Which pressure gives WSnSe4 (P2/m) a volume per atom of 23.54 Å³, within 0.08 Å³? We address this with optB88-vdW calculations in SIESTA 5.4.2. Calculations are available only at 0, 1, 2 and 3 GPa.

Our first run uses 0 GPa and returns 25.23 Å³.

The result to date is too high. The next step follows from the fact that pressure lowers the volume per atom. Setting 1 GPa gives 24.54 Å³.

A straight line through the last two runs reaches the target near 2.4 GPa. The nearest available setting is 2 GPa. It gives 24.01 Å³.

A linear estimate from the last two runs points to about 2.9 GPa. We run the closest available setting, 3 GPa. This yields 23.56 Å³.

With this result inside the tolerance, the search stops.